A substitution energy of -1.12 eV, to within 0.20 eV, is wanted from among 13 oxygen-doped crystals. The substitution energy is worked out in Quantum ESPRESSO 7.5 with PBE, one crystal at a time.

From earlier calculations, the candidates have the following values of distance to the site's neighbours.

| candidate | crystal structure | defect | mean distance to neighbours (Å) |
|---|---|---|---|
| KAuF4 | I4/mcm | O-doped, cell of 24 atoms | 1.90 |
| Si2GeN4 | Pm | O-doped, cell of 28 atoms | 1.89 |
| GaN | wurtzite | O-doped, cell of 36 atoms | 2.05 |
| YScGaN3 | P3m1 | O-doped, −3% biaxial strain in the (0001) plane, cell of 24 atoms | 2.32 |
| YSc4N5 | R-3m | O-doped, cell of 30 atoms | 2.33 |
| YIn3N4 | Pm-3m | O-doped, cell of 32 atoms | 2.44 |
| TaN | NiAs type | O-doped, cell of 36 atoms | 2.26 |
| BN | wurtzite | O-doped, cell of 36 atoms | 1.68 |
| Al3PN2 | P3m1 | O-doped, cell of 24 atoms | 2.06 |
| WN | WC type | O-doped, +1.2% biaxial strain in the (0001) plane, cell of 36 atoms | 2.35 |
| Sc2InN3 | P-3m1 | O-doped, cell of 24 atoms | 2.34 |
| Zr3Ge3N8 | R3 | O-doped, cell of 28 atoms | 2.08 |
| Si3N4 | P6_3/m | O-doped, cell of 42 atoms | 1.82 |

In earlier results for oxygen-doped crystals, the substitution energy was mostly lower where the distance to the site's neighbours was larger. This rule, limited to oxygen-doped crystals, informs the selection. For O-doped YScGaN3, the first candidate, the substitution energy is -2.95 eV. Too low. The next candidate should have a smaller distance to the site's neighbours, so O-doped Zr3Ge3N8 (2.08 Å) is tried. It gives -1.57 eV. Linear estimate from the last two results: a distance to the site's neighbours of about 2.00 Å. The closest remaining candidate is O-doped GaN, at 2.05 Å. It gives -0.87 eV. Too high. The next candidate should have a larger distance to the site's neighbours, so O-doped Al3PN2 (2.06 Å) is tried. It gives -1.01 eV. This is the crystal in question, and the search ends.